The target is a mean nearest-neighbour distance of 2.4467 Å for ZnSe (zinc blende), within 0.0009 Å. We calculate with PBE+D3(BJ) in CP2K to locate the pressure that gives it. Runs are available at 0, 0.5, 1 and 1.5 GPa and at no other setting.

A first calculation at 1.5 GPa gives 2.4404 Å. It is known that pressure usually brings the atoms closer together. As the present result is too low, the search continues with 0.5 GPa and finds 2.4525 Å. The last two runs define a straight line that hits the target at about 0.98 GPa. We calculate at the nearest available setting, 1 GPa, which gives 2.4463 Å. The value is close enough to the target, so the search concludes after three runs.